Calculations with PBE in VASP were used to find the thickness of a film with (110) faces at which CsCl (rock salt) has an ionisation energy of 5.293 eV, within 0.008 eV. The accessible settings are restricted to 7.5, 12.5, 17.5 and 22.5 Å.

A first calculation at 17.5 Å yielded 5.456 eV. The result exceeded the target. A second run at 22.5 Å was needed to see which way to move, and it gave 5.458 eV. Since the last step led away from the target, the next run was placed at 12.5 Å in the opposite direction. It yielded 5.436 eV. The last run approached the target but did not reach it. The next run, further along at 7.5 Å, yielded 5.290 eV. This lies within the tolerance of the target value. No further runs are needed.